## Matching a wanted lattice parameter b within crystals of space group Pm that contain boron

There are 8 candidates, all crystals of space group Pm that contain boron. The goal is a lattice parameter b of 3.11 Å, with a tolerance of 0.01 Å. Calculations use WC in SIESTA 5.4.2, one crystal at a time.

Below, each candidate appears with its known mean atomic mass.

| candidate | mean atomic mass (u) |
|---|---|
| AlGa2BP2N2 | 33.40 |
| Fe3CoB4 | 33.71 |
| VCrB7C | 19.06 |
| Mn3CoB4 | 33.37 |
| CoPd3B4 | 52.68 |
| CoNi3B4 | 34.78 |
| CoPt3B4 | 85.93 |
| AlBSbAs | 58.62 |

For crystals of space group Pm that contain boron, mean atomic mass and lattice parameter b tend to rise together. Earlier results show a higher mean atomic mass mostly paired with a larger lattice parameter b. This steers the choice.

The search starts with CoNi3B4. The result is 2.97 Å. The value lies below the target. A candidate with a higher mean atomic mass is needed. CoPd3B4, at 52.68 u, gives 3.11 Å. The result matches 3.11 Å. This crystal is the answer.